Searching among films that contain lithium for a given electron affinity

Candidates from a set of 9 films that contain lithium are calculated in turn, with PBE in VASP 6.6.1, until one has an electron affinity within 0.10 eV of 4.01 eV.

Values of the band gap from earlier calculations are given below for all candidates.

| candidate | crystal structure | film | band gap (eV) |
|---|---|---|---|
| LiO(11-20) | P6_3/mmc | 4.7 Å | 1.9 |
| LiAgSi4N6(110) | – | 9 Å, Ag at the surface | 1.9 |
| LiNO2(010) | Imm2 | 12.9 Å | 1.9 |
| Li2O(110) | antifluorite | 11.5 Å | 3.4 |
| Li3PSe4(100) | I-42m | 14.9 Å | 1.3 |
| LiC(100) | Immm | 10.9 Å | 3.2 |
| LiSi2N3(110) | – | 9 Å, Li at the surface | 3.6 |
| Cs2LiCl3(110) | Cmcm | 12.6 Å | 4.3 |
| LiGaTe2(110) | I-42d | 4.5 Å | 2.1 |

For films that contain lithium, earlier results indicate that the electron affinity is mostly smaller where the band gap is larger. This serves as a guide.

For the first candidate, LiC(100), the calculated electron affinity is 2.77 eV. The result falls short of the target. The next candidate should have a smaller band gap, and LiGaTe2(110), at 2.1 eV, is chosen. It yields 3.74 eV. This is too low, so a crystal with a smaller band gap is next: LiO(11-20), with 1.9 eV. It gives 2.48 eV. Contrary to the expected tendency, LiO(11-20) lies further from the target than before. The band gap alone does not decide the outcome, and the search goes on. To raise the value, a candidate with a smaller band gap is taken: Li3PSe4(100), at 1.3 eV. The result is 4.01 eV. The search is complete. This crystal is the one that was looked for.